Question: for which strain along [001] under uniaxial stress is the mean nearest-neighbour distance of Ta (P4_2/mnm) equal to 2.7316 Å, within 0.0005 Å? I settle it with calculations at the spline MEAM level in LAMMPS. Only the following settings can be computed: -3, -2, -1 and 0 %.

Starting at 0 %, I get 2.7413 Å.

So far the value is too high. From physics, stretching a crystal usually moves its atoms apart. I therefore continue with -2 %, and the result is 2.7349 Å.

A linear estimate from the last two runs puts the target at about -3.0 %. I use the nearest setting, -3 %, and obtain 2.7317 Å.

This is within the tolerance, so the search ends here after three runs.